## Determination of the biaxial strain in the (001) plane required for a target volume per atom in GeO2 (rutile)

Calculations at the PBE+D3(BJ) level with CP2K 2026.2 were used to find the biaxial strain in the (001) plane for which the volume per atom of GeO2 (rutile) equals 9.855 Å³ to within 0.010 Å³. The available settings are restricted to 0, +0.5, +1 and +1.5 %.

The first calculation, performed at 0 %, yielded 9.711 Å³. The value obtained so far was too low. Since stretching a crystal usually gives it more volume, the search moved to +0.5 %, which gave 9.780 Å³.

From a straight line through the two most recent points, the target is expected at about +1.04 %. The run at +1 %, the nearest available setting, yielded 9.850 Å³. This result agrees with the target within the tolerance, so that no further runs were required.